Crystals that contain lithium: screening for a given formation energy

I looked for a crystal among 9 crystals that contain lithium with a formation energy of −0.513 eV/atom, give or take 0.050 eV/atom. Each candidate was calculated in turn with AM05 in SIESTA 5.4.2. I collected the volume per atom of the candidates from earlier calculations in this table:

| candidate | structure | volume per atom (Å³) |
|---|---|---|
| Li2GeN2 | I4/mmm | 15.113 |
| LiYCu2P2 | P-3m1 | 14.442 |
| LiInSe | P4/mmm | 25.535 |
| Li2Sn5 | P4/mbm | 23.281 |
| Li6SeC | P-6m2 | 13.493 |
| LiPt7 | Fm-3m | 14.437 |
| Li3La | Cu3Au type | 26.739 |
| Li2InRhO4 | P-3m1 | 12.743 |
| SrLi2TaNbO7 | P4/mmm | 11.902 |

In earlier results for crystals that contain lithium, the formation energy is mostly higher when the volume per atom is larger. This trend guides the choice.

I began with SrLi2TaNbO7 and got −2.796 eV/atom.

Below the target, so I went to a larger volume per atom. LiInSe (25.535 Å³) gives −0.507 eV/atom.

That is close enough to −0.513 eV/atom, so the search ends with this crystal.